The target is a band gap of 2.16 eV, within 0.09 eV. The candidates are 10 crystals that contain aluminium. Each run uses LAK in VASP on one candidate. The structures used here come from an earlier relaxation with PBE.

The mean atomic mass is known for all candidates. The table lists it.

```
candidate,structure,mean atomic mass (u)
AlGa2In3N6,P3m1,49.58
AlGa3In2N6,Cm,45.82
Al5GaN6,Cm,24.06
La2AlRuO6,P4/mmm,50.19
La2AlCo2As,P4mm,82.93
Al5As2P3,I-4m2,37.77
Al2Fe3Mo3C2,P-4m2,53.34
AlW3C2,P6_3/mmc,100.42
AlNi3,Fm-3m,50.77
Al2GaSbAs2,Cm,65.88
```

Within crystals that contain aluminium, the band gap is mostly smaller where the mean atomic mass is higher. This rule from earlier results directs the search.

1. The first candidate is Al2Fe3Mo3C2. Its band gap comes out as 0.00 eV.
2. This is below the target. The next crystal is Al5GaN6, whose mean atomic mass of 24.06 u is lower. It gives 4.62 eV.
3. By a straight line through the last two points, the target lies near a mean atomic mass of 39.65 u. Of the candidates left, Al5As2P3 is closest, with 37.77 u. It yields 2.19 eV.

The target of 2.16 eV is reached within the tolerance. This crystal is the answer, found after three runs.